Find the thickness of a film with (010) faces for which the density of states near the Fermi level of Al2CuRh (C2/m) is 0.556 states/eV per atom, to within 0.003 states/eV per atom. The density of states near the Fermi level comes from PBEsol calculations in VASP. The available settings are 4.3, 5.7, 7.1 and 8.6 Å. There are no runs at any other setting.

At 8.6 Å, the result is 0.466 states/eV per atom. We started at one end of the settings and landed too low. So the search continues on the only side left, with 5.7 Å, giving 0.555 states/eV per atom. This lies within the tolerance of the target, and the search is done.